Selection of crystals of space group P2/m by Debye temperature

Among 13 crystals of space group P2/m, one is sought whose Debye temperature lies within 20 K of 589 K. Candidates are calculated one after the other, using PET-OMat-S in UPET. The table below gives the known mean atomic mass of every candidate.

| candidate | mean atomic mass (u) |
|---|---|
| Al3Ga3Fe2 | 50.23 |
| NbRuN2 | 55.50 |
| TiTa3O8 | 59.89 |
| TiNb2CrN4 | 42.71 |
| Ni4Hg3Sn3 | 119.27 |
| TiTaAg2 | 111.14 |
| CrMo3N4 | 49.48 |
| Al5Cu2Ru3 | 56.52 |
| SrZrZn4Sb4 | 92.74 |
| FeSeS | 55.63 |
| InCuAu2Sn4 | 130.89 |
| Y4Sc3AlN8 | 39.35 |
| SrYbMg4Sb4 | 84.49 |

Earlier data on crystals of space group P2/m link the mean atomic mass to the Debye temperature. A higher mean atomic mass there mostly means a lower Debye temperature. This directs the search.

1. First candidate: TiTa3O8, with a Debye temperature of 507 K.
2. Below the target. The search turns to Al3Ga3Fe2, whose mean atomic mass is 50.23 u, a lower value. Its result is 484 K.
3. The run for Al3Ga3Fe2 went the wrong way. The mean atomic mass evidently does not settle the outcome by itself. Since the value is too low, the next candidate should have a lower mean atomic mass. That is Y4Sc3AlN8, at 39.35 u, and it yields 658 K.
4. By a straight line through the last two results, the target lies at a mean atomic mass of about 43.66 u. Among those not yet calculated, TiNb2CrN4 is closest, with 42.71 u. Its result is 580 K.

The search ends with this crystal, after four runs. Its result is within the tolerance.